For B2PN (single layer), the strain along a shortest lattice vector under uniaxial stress is to be found at which the mean nearest-neighbour distance equals 1.557 Å to within 0.001 Å. The question is answered by calculations with PBE, using CP2K. No settings other than -1.6, -0.8, 0, +0.8 and +1.6 % were considered in the calculations.

A first run is made at 0 %. It gives 1.563 Å. The next run used -0.8 %, which gave 1.560 Å. This setting was chosen on the side indicated by physics, since stretching a crystal usually moves its atoms apart and the preceding value was too high.

The target is estimated at about -1.60 % by a straight line through the two latest runs. The nearest setting that can be used is -1.6 %, and it gives 1.556 Å. The deviation from the target is within the tolerance. The search was therefore closed.